For ScVC2 (R-3m), we search for the biaxial strain in the (10-10) plane that gives a strain normal to the plane of -1.4 % within 0.2 %. The calculations use PET-OMat-S in UPET. Calculations are possible at -2.4, -1.2, +1.2 and +2.4 % and at no intermediate or further settings.

We start at -2.4 % and obtain 1.6 %. The value so far is too high. Since a crystal that is stretched in a plane usually gets thinner across it, the next run moves to +1.2 %, which gives -0.7 %. Drawing a straight line through the last two results, we expect the target at about +2.3 %. The nearest setting, +2.4 %, yields -1.4 %. With this value inside the tolerance, no further run is needed.

The following table summarises all of these runs in the sequence in which they are carried out.

```
strain (%)  normal strain (%)
-2.4                      1.6
1.2                      -0.7
2.4                      -1.4
```